# Step by step: matching a target elastic constant C11 among crystals that contain sulfur

Our goal is a crystal with an elastic constant C11 of 229 GPa, within 6 GPa, chosen from 9 crystals that contain sulfur. The calculations use LDA in GPAW, and we run them for one candidate at a time.

Earlier calculations give us the volume per atom of every candidate. These values are collected in the following table.

```json
[
  {"candidate": "WMoSe2S2", "structure": "P-6m2", "volume per atom (Å³)": 18.14},
  {"candidate": "Y4AsPS3", "structure": "P-6m2", "volume per atom (Å³)": 23.38},
  {"candidate": "WMoS4", "structure": "P-6m2", "volume per atom (Å³)": 16.99},
  {"candidate": "NaNbSeS", "structure": "P-6m2", "volume per atom (Å³)": 18.06},
  {"candidate": "MgCdS2", "structure": "P3m1", "volume per atom (Å³)": 22.82},
  {"candidate": "MgS", "structure": "zinc blende", "volume per atom (Å³)": 21.87},
  {"candidate": "ScRhS", "structure": "half-Heusler", "volume per atom (Å³)": 16.35},
  {"candidate": "Pb2SeS", "structure": "P4/mmm", "volume per atom (Å³)": 26.18},
  {"candidate": "MoS2", "structure": "P6_3/mmc", "volume per atom (Å³)": 16.90}
]
```

Among crystals that contain sulfur, a larger volume per atom mostly goes together with a lower elastic constant C11, as earlier results show. This gives us a useful hint for choosing the next candidate.

Our first choice is Y4AsPS3, and the calculation gives 128 GPa.

Too low. So the next pick has a smaller volume per atom. WMoSe2S2, with 18.14 Å³, gives 230 GPa.

This lies close enough to 229 GPa, so the search ends with this crystal after two runs.